Screening crystals that contain tin for a target Debye temperature

Among 13 crystals that contain tin, one with a Debye temperature of 244.26 K, within 20.00 K, was sought. Candidates were calculated one after another with PET-OMAD-S, using UPET 0.3.1. Below, the already known mean atomic mass is listed for every candidate.

| candidate | structure | mean atomic mass (u) |
|---|---|---|
| Ge9Sn | Cm | 77.2 |
| Si4GeSn3 | Cmm2 | 67.6 |
| SnC | wurtzite | 65.4 |
| TaGeSnC | P3m1 | 96.1 |
| Si5GeSnC5 | R3 | 32.7 |
| Zr3Sn | Pm-3n | 98.1 |
| YNb5VSn6 | Cmm2 | 101.3 |
| Cd4Si2GeSnN8 | P1 | 50.6 |
| SnSiO4 | I4_1/amd | 35.1 |
| Be2GeSnP4 | I-4 | 41.7 |
| Ge4SnPb | P3m1 | 102.7 |
| KSnAs | P6_3mc | 77.6 |
| Mg4SiSn | P4/mmm | 40.7 |

Among crystals that contain tin, a higher mean atomic mass had mostly gone with a lower Debye temperature in earlier results. The choice was guided by this.

Mg4SiSn was calculated first. Its Debye temperature was 366.05 K. The result was too high, so a crystal with a higher mean atomic mass was taken next: SnC, whose mean atomic mass is 65.4 u. It gave 440.54 K. For SnC, the result departed from the target in spite of its mean atomic mass, so the rule of thumb did not fully hold. To bring the value down, Zr3Sn was calculated next, its mean atomic mass being 98.1 u and thus higher. The result was 249.39 K. The search ended here, since this was the crystal that had been sought.